The task is to determine at which pressure the lattice parameter c of GeBi2Te2S2 (Imm2) comes to 11.331 Å within 0.040 Å. Each run is a PET-MAD-S 1.6 calculation in UPET. Runs are available only at 0, 2, 4 and 6 GPa, and no intermediate settings may be used.

At 2 GPa, the starting point, the result is 11.753 Å. At this stage the value is too high. It is known that pressure usually shortens the lattice parameters, and so the setting 6 GPa should bring the value closer to the target. The run gives 11.333 Å. Since this is close enough to the target of 11.331 Å, no further runs are needed.